Band gap of CdSnSe2 (single layer) as a function of strain along a shortest lattice vector under uniaxial stress

Calculations with r2SCAN+D3(BJ) in GPAW are used to find the strain along a shortest lattice vector under uniaxial stress that gives CdSnSe2 (single layer) a band gap of 1.79 eV, with a tolerance of 0.02 eV. Runs are available at 0, +0.75, +1.5 and +3 % and at no intermediate or further settings.

At +1.5 %, the first calculation gives 1.63 eV. The first value is under the target. To find which way to go, +3 % is tried next, which gives 1.49 eV. From the last two runs, a linear estimate gives roughly −0.21 %. The next run is therefore at 0 %, the nearest possible setting, and gives 1.79 eV. This is sufficiently close to the target of 1.79 eV, so the search ends after three runs.